## Selecting crystals that contain aluminium by band gap

Calculations with PBEsol+D3(BJ) in VASP, done one candidate at a time, are used to find which of 14 crystals that contain aluminium has a band gap of 2.923 eV within 0.100 eV. All structures were first relaxed with PBE.

Known values of mean atomic mass for all candidates are listed below.

```
candidate          mean atomic mass (u)
AlGa2As2N (I-4m2)                  55.0
Al4Cu11Ag (P-4m2)                  57.2
AlInO3 (Cc)                        38.0
Al2InN3 (P3m1)                     35.1
Al2Ga3As5 (Imm2)                   63.8
Al3Ga (P2_1/m)                     37.7
AlGaInAs3 (Imm2)                   72.7
AlBN2 (P-4m2)                      16.5
SrAl3Ga (I-4m2)                    47.7
AlAg (P2/m)                        67.4
AlInO3 (C2/m)                      38.0
Zn2Al3InO8 (Cm)                    32.5
AlN (zinc blende)                  20.5
SrAlGa3 (I-4m2)                    64.8
```

Within crystals that contain aluminium, earlier results link a higher mean atomic mass to a smaller band gap in most cases, which guides the choice of candidates. For SrAl3Ga, the first candidate, the calculation gives 0.000 eV. With the result too low, AlBN2 is chosen for its lower mean atomic mass of 16.5 u. It returns 2.915 eV. That value meets the target of 2.923 eV, so this crystal is the one looked for.